The task is to find, among 12 crystals that contain cadmium, one with a formation energy of -0.533 eV/atom within 0.090 eV/atom. Candidates are calculated one by one with LDA in VASP 6.6.1. Each candidate's mean nearest-neighbour distance, as found in earlier calculations, appears in the table below.

```json
[
  {"candidate": "CaCdGe", "structure": "P-62m", "mean nearest-neighbour distance (Å)": 2.822},
  {"candidate": "CdCu2O4", "structure": "spinel", "mean nearest-neighbour distance (Å)": 1.992},
  {"candidate": "Ga2CdS4", "structure": "I-4", "mean nearest-neighbour distance (Å)": 2.301},
  {"candidate": "MgCdSn2O4", "structure": "P4mm", "mean nearest-neighbour distance (Å)": 2.142},
  {"candidate": "MgZnCd2Te4", "structure": "I-4", "mean nearest-neighbour distance (Å)": 2.671},
  {"candidate": "CdBi2", "structure": "I4/mmm", "mean nearest-neighbour distance (Å)": 3.252},
  {"candidate": "CdPbBi2", "structure": "P-4m2", "mean nearest-neighbour distance (Å)": 3.180},
  {"candidate": "Cd3HgTe2Se2", "structure": "P3m1", "mean nearest-neighbour distance (Å)": 2.673},
  {"candidate": "CaCdSn2O4", "structure": "Pm", "mean nearest-neighbour distance (Å)": 2.124},
  {"candidate": "MgCd3Pb2O8", "structure": "R-3m", "mean nearest-neighbour distance (Å)": 2.115},
  {"candidate": "Mg4CdHgO6", "structure": "P2/m", "mean nearest-neighbour distance (Å)": 2.128},
  {"candidate": "Al2Cd3SiO8", "structure": "Cm", "mean nearest-neighbour distance (Å)": 1.894}
]
```

The search is guided by a trend seen in earlier results for crystals that contain cadmium: where the mean nearest-neighbour distance is larger, the formation energy is mostly higher as well.

The first candidate is MgCd3Pb2O8, with a formation energy of -1.464 eV/atom.

Too low, so the search moves to a larger mean nearest-neighbour distance. The choice is MgZnCd2Te4, with 2.671 Å, which gives -0.481 eV/atom.

This is the crystal that was looked for, and the search stops here.